We require the thickness of a film with (100) faces that brings the surface energy of Ir2B3 (C2/m) to 1.358 J/m² (tolerance 0.002 J/m²). Runs were made with UPET at the PET-MAD-S 1.6 level. For this study, calculations are possible at 5.2, 10.5, 15.7 and 20.9 Å and at no other setting.

A first calculation at 5.2 Å yields 1.790 J/m². Because the first setting was at the edge of the range and its value was too high, the remaining settings all lie in one direction. 15.7 Å follows and returns 1.358 J/m². That is close enough to the target, and the search stops at this point.